The aim is to find the strain along [100] under uniaxial stress at which Ta3W2 (Fmmm) has a mean nearest-neighbour distance of 2.7613 Å, within 0.0005 Å. Each run is an EAM calculation in LAMMPS. The available settings are -3, -2, -1 and 0 %, and no others can be run.

The first run, at 0 %, gives 2.7681 Å.

So far the result is too high. It is known that stretching a crystal usually moves its atoms apart. This points to −2 % as the next setting, which gives 2.7615 Å.

That lies within the tolerance around the target of 2.7613 Å. The search stops here.